This entry searches 12 crystals that contain selenium for one whose minimum direct gap is 0.519 eV to within 0.060 eV. Candidates are calculated one after another with LDA, using Quantum ESPRESSO. Structural relaxation was done separately, with r2SCAN, prior to the calculations reported here.

The following table lists the candidates with the mean atomic mass of each, taken as known.

```
candidate	mean atomic mass (u)
ZnCd4Se2S3 (R3m)	76.9
ZnSe (wurtzite)	72.2
MgHgSe2 (I-42d)	95.7
HfTiSe4 (P2_1/m)	90.4
Al2CdSe4 (I-4)	68.9
Cd4Te3Se (I-42m)	113.9
GaIn3Te2Se2 (C2)	103.4
Cd2SeS (I-42d)	84.0
AlCuSe2 (P6_3/mmc)	62.1
Mg5Zn3Se4S4 (Cm)	47.6
Zn3CdSeS3 (Amm2)	60.5
GeSe2O6 (P2_1/c)	36.3
```

Earlier results for crystals that contain selenium point to a tendency for the minimum direct gap to be smaller when the mean atomic mass is higher, and the search makes use of this.

The calculation for GaIn3Te2Se2, the first candidate, yields a minimum direct gap of 0.243 eV.

Since the result lies below the target, the next candidate should have a lower mean atomic mass. The crystal MgHgSe2, with 95.7 u, gives 0.554 eV.

The result lies within the allowed deviation from the target, and this crystal ends the search.